This entry determines the strain along [100] under uniaxial stress at which Ba2TiPbO6 (Amm2) attains a minimum direct gap of 2.791 eV, within a tolerance of 0.020 eV. The calculations use HSE06 and were run in the unnamed plane-wave code. Structural relaxation preceded these calculations and was carried out with PBEsol. The available settings are restricted to -4.5, -3, -1.5 and 0 %, and no intermediate values can be computed.

The first run, at -3 %, gives 2.994 eV.

This is too high. Since a single run does not show in which direction to proceed, a second run is made at -4.5 %. It gives 2.999 eV.

The last step was in the wrong direction. A run on the opposite side, at -1.5 %, gives 2.784 eV.

The result is thus close enough to the target, and the search is complete after three runs.

If one interpolates between the runs, the setting for exactly 2.791 eV is about -1.55 %.